## Worked exercise: searching films with (001) faces for a given ionisation energy

Problem: which of 11 films with (001) faces has an ionisation energy of 8.657 eV, within 0.200 eV? We calculate the ionisation energy one candidate at a time, with HSE06@PBE in GPAW. The crystal structures were relaxed beforehand with PBEsol. Before starting, we collect the band gap of each candidate. These results come from earlier calculations and appear in the table below.

| candidate | crystal structure | film | band gap (eV) |
|---|---|---|---|
| K4NaCl5(001) | I4/m | 9.2 Å | 6.24 |
| NaF(001) | rock salt | 6.9 Å | 7.68 |
| HfO2(001) | Pbca | 15.1 Å | 5.02 |
| Rb2CaH4(001) | I4/mmm | 14.6 Å | 4.16 |
| CdSnO3(001) | C2/m | 14.1 Å | 2.27 |
| TlHgSe(001) | – | 7 Å, Tl at the surface | 0.95 |
| BaSe(001) | rock salt | 6.6 Å | 2.97 |
| CsI(001) | rock salt | 11.5 Å | 4.86 |
| LiBr(001) | rock salt | 16.2 Å | 6.08 |
| ZrHfO4(001) | P2_1 | 10.4 Å | 4.48 |
| Li2PtF6(001) | P4_2/mnm | 18.3 Å | 4.60 |

Earlier results for films with (001) faces show a trend. Those with a larger band gap mostly have a higher ionisation energy. We use this to guide the choice.

1. We start with CdSnO3(001). The calculation gives 8.188 eV.
2. That value is too low. A larger band gap should help, so we try BaSe(001) (2.97 eV). The result is 4.777 eV.
3. The result for BaSe(001) moved away from the target. This goes against the rule of thumb. Clearly the band gap is not all that counts. We continue the search. We are below the target. We therefore move to a larger band gap. The candidate NaF(001) has 7.68 eV and gives 8.613 eV.

This lies within the tolerance. The search therefore stops at this crystal.